Target: a volume per atom of 22.025 Å³ for CsPbF3 (cubic perovskite), within 0.010 Å³. Setting to vary: strain along [001] under uniaxial stress. Each value is calculated with PBEsol in GPAW 26.7.0. The available settings are -1, -0.5, 0, +0.5 and +1 %. No other values can be run.

First run: 0 %. Result: 22.169 Å³. We try -0.5 % next, because the value is too high and stretching a crystal usually gives it more volume. The run gives 22.097 Å³. The linear estimate from the last two runs is about -1.00 %. We take -1 %, the closest available setting. The result is 22.028 Å³. This is within the tolerance. The search ends after three runs.